### Searching among crystals that contain aluminium for a chosen longitudinal speed of sound

Which of 11 crystals that contain aluminium has a longitudinal speed of sound of 6.062 km/s, within 0.100 km/s? Calculations with PET-MAD-S 1.6 in UPET, one candidate at a time, can find out. For every candidate, the mean atomic mass is known in advance, as follows.

| candidate | structure | mean atomic mass (u) |
|---|---|---|
| Al2GaPN2 | Cm | 30.45 |
| Al3Ga4N7 | R3m | 32.71 |
| AlMo6Ge | Pm-3 | 84.41 |
| Al4As3P | Cm | 45.46 |
| Al6SbAs3P2 | Cm | 47.53 |
| TiNbAlC | P6_3mc | 44.94 |
| Ti4AlBiC2 | P-6m2 | 56.43 |
| Al2GaBSb4 | Cm | 77.69 |
| Al3Ga3Cd2 | P-4m2 | 64.37 |
| Al2GaAsN2 | I-4m2 | 37.77 |
| TiTaAlRh | P4mm | 89.68 |

Previous results offer a hint for crystals that contain aluminium: where the mean atomic mass is higher, the longitudinal speed of sound is mostly lower.

First up is Al2GaBSb4, with a result of 4.702 km/s.

Since the value is below the target, Ti4AlBiC2 follows, its mean atomic mass of 56.43 u being lower. It returns 6.028 km/s.

This is the crystal the search was looking for, found after two runs.